We search 12 cadmium-doped crystals for a change in volume per atom of 5.0 %, within 0.2 %, calculating one candidate after another with MACE-MPA-0+D3(BJ) as implemented in MACE.

Earlier calculations give the distance to the site's neighbours of each candidate, as listed below.

\begin{tabular}{lrrr}
\hline
candidate & crystal structure & defect & mean distance to neighbours (Å) \\
\hline
Sc3AlGa2N6 & P3m1 & Cd-doped, cell of 36 atoms & 2.305 \\
InAlN2 & P3m1 & Cd-doped, cell of 36 atoms & 2.252 \\
Li4AgF5 & R-3m & Cd-doped, cell of 40 atoms & 2.442 \\
Al2In2Sb3As & Pmm2 & Cd-doped, cell of 32 atoms & 2.734 \\
AlGaInP3 & P3m1 & Cd-doped, cell of 24 atoms & 2.515 \\
CuInS2 & P6\_3/mmc & Cd-doped, cell of 32 atoms & 2.328 \\
TaBO4 & I4\_1/amd & Cd-doped, cell of 36 atoms & 2.154 \\
GaIn3Te2Se2 & P3m1 & Cd-doped, cell of 32 atoms & 2.817 \\
AlAgO2 & Pna2\_1 & Cd-doped, cell of 32 atoms & 2.157 \\
GaIn3Se3S & P3m1 & Cd-doped, +3\% biaxial strain in the (0001) plane, cell of 32 atoms & 2.697 \\
LaYAl2O6 & R32 & Cd-doped, cell of 40 atoms & 2.173 \\
ZnGeO3 & R-3 & Cd-doped, cell of 40 atoms & 2.157 \\
\hline
\end{tabular}

The choice is guided by earlier results for cadmium-doped crystals: those whose distance to the site's neighbours is larger mostly have a change in volume per atom that is smaller.

Our first calculation, for Cd-doped ZnGeO3, yields 1.9 %.

That is too low, so we turn to a crystal with a smaller distance to the site's neighbours: Cd-doped TaBO4, whose distance to the site's neighbours is 2.154 Å. It gives 5.0 %.

It therefore matches the target of 5.0 %, and the search is complete.